Target: a maximum zone-centre phonon frequency without LO shift of 164 cm⁻¹ for Sb2Te3 (single layer), within 1 cm⁻¹. Setting varied: biaxial strain in its plane. Method: PBE in VASP. The data set covers -3, -1.5, 0, +1.5 and +3 % and no other settings.

The search begins at 0 %, with a result of 171 cm⁻¹.

Too high. A single run gives no direction, so we try -3 %. The result is 181 cm⁻¹.

A linear estimate from the last two runs gives about +2.1 %. We run at the nearest setting, +1.5 %, and get 164 cm⁻¹.

This matches the target of 164 cm⁻¹ within the tolerance. The search stops after three runs.